Which of 12 crystals that contain silicon has a band gap of 1.03 eV, within 0.20 eV? The band gap was calculated for one candidate at a time with r2SCAN in GPAW 26.7.0. The geometries were taken from an earlier relaxation performed with PBE. Each candidate is listed below together with its known mean atomic mass.

| candidate | structure | mean atomic mass (u) |
|---|---|---|
| CoNi2PtSi8 | P4mm | 49.67 |
| Si5SnC6 | P3m1 | 27.60 |
| Pd2Pt4Si3 | Amm2 | 119.71 |
| Si3Sn | P3m1 | 50.74 |
| FeSi | P2_13 | 41.97 |
| MgSiSb2 | Pna2_1 | 73.98 |
| Si6Ge9Sn | P3m1 | 58.81 |
| Li2ZnSi2O6 | P2 | 21.04 |
| SiO2 | P3_121 | 20.03 |
| PdPtSiGe | Pmn2_1 | 100.55 |
| W2MoSi5Ge | Cm | 75.19 |
| SiC | P6_3mc | 20.05 |

Within crystals that contain silicon, the mean atomic mass and the band gap have mostly moved in opposite directions in earlier results, those with a higher mean atomic mass having a smaller band gap. The next candidate is chosen accordingly.

The search begins with Si3Sn, which gives 0.18 eV.

To raise the result, a candidate with a lower mean atomic mass is needed. FeSi, at 41.97 u, gives 0.32 eV.

The next candidate is Si5SnC6, selected for its lower mean atomic mass of 27.60 u, since the previous value was too low. Its result is 1.07 eV.

The result falls within the tolerance, so this crystal is the one that was looked for, and the search ends after three runs.